# A search among crystals with the rock-salt structure for a given density of states near the Fermi level

The task is to identify which of 9 crystals with the rock-salt structure has a density of states near the Fermi level within 0.01 states/eV per atom of 0.41 states/eV per atom, calculating the density of states near the Fermi level with PBE+D3 in CP2K for one candidate at a time. The table below lists the volume per atom of every candidate, taken from earlier calculations.

| candidate | volume per atom (Å³) |
|---|---|
| LaSe | 27.952 |
| SiC | 8.210 |
| LuS | 18.984 |
| InTe | 30.584 |
| BP | 9.837 |
| InAs | 23.354 |
| LuSe | 21.975 |
| LaS | 24.994 |
| LuTe | 27.172 |

Within crystals with the rock-salt structure, earlier results link a larger volume per atom to a higher density of states near the Fermi level in most cases. Candidates are chosen with this in mind.

We start with LaSe: 0.52 states/eV per atom.

That is too high, so a crystal with a smaller volume per atom comes next: LuSe, with a volume per atom of 21.975 Å³. It gives 0.47 states/eV per atom.

To bring the value down, LuS is chosen for its smaller volume per atom of 18.984 Å³. It yields 0.41 states/eV per atom.

This is the crystal the search was looking for.